### Pressure required for a target band gap in LiCoSeO (R3m)

A target band gap of 0.50 eV, with a tolerance of 0.01 eV, is set for LiCoSeO (R3m). The required pressure is located by calculations with PBEsol in Quantum ESPRESSO 7.5. Runs are possible only at the following settings: 0, 1.5, 3, 4.5 and 6 GPa.

At 0 GPa, a value of 0.59 eV is obtained in the first run.

1.5 GPa was chosen next and gave 0.54 eV. It was selected because the first run, made at an extreme setting, gave a value that was too high, which leaves only the settings on one side.

A straight line through the last two runs reaches the target at about 2.7 GPa. The nearest available setting, 3 GPa, gives 0.50 eV.

The target of 0.50 eV is thereby met within the tolerance. No further runs are needed.